Here the candidates are 12 point defects in crystals that contain indium, and the target is a change in volume per atom of 1.07 % within 0.20 %. We compute it with GFN1-xTB in tblite 0.8.0 for one crystal at a time. Earlier calculations give the distance to the site's neighbours of each candidate, as listed in the table below.

```
candidate    crystal structure                      defect  mean distance to neighbours (Å)
Al5In2P7                   R3m  Ge-doped, cell of 42 atoms                           2.4579
Ga5InP6                   P3m1                    6.67% Zn                           2.5456
AlGaIn2As4                P3m1  Zn-doped, cell of 32 atoms                           2.5121
AlIn2AsP2                 P3m1  Te-doped, cell of 24 atoms                           2.8413
Ga5In2P7                   R3m                      20% Zn                           2.5023
AlIn4As2P3                 R3m                     11.1% C                           2.2028
Al2Ga2InAs5                R3m  Zn-doped, cell of 30 atoms                           2.5503
Al5InP6                   P3m1                     16.7% C                           2.2272
In4AsP3                  P-43m  Se-doped, cell of 32 atoms                           2.6854
Ga2In3As3P2                R3m                    16.7% Si                           2.5556
AlIn6As2P5                 R3m                    5.56% Si                           2.2677
Ga5In2As2P5                R3m                      25% Se                           2.5527
```

For point defects in crystals that contain indium, earlier results suggest a simple rule: a larger distance to the site's neighbours usually means a larger change in volume per atom. We let this rule steer the search. The first candidate is Al5InP6 with 16.7% C, and its change in volume per atom comes out as −5.47 %. With the value too low, the next choice is Te-doped AlIn2AsP2, which has a larger distance to the site's neighbours of 2.8413 Å and gives 2.06 %. The linear estimate through the last two points is a distance to the site's neighbours of about 2.7606 Å. We calculate Se-doped In4AsP3, whose distance to the site's neighbours of 2.6854 Å is closest, and get 1.01 %. The search ends here, since this is the crystal we wanted.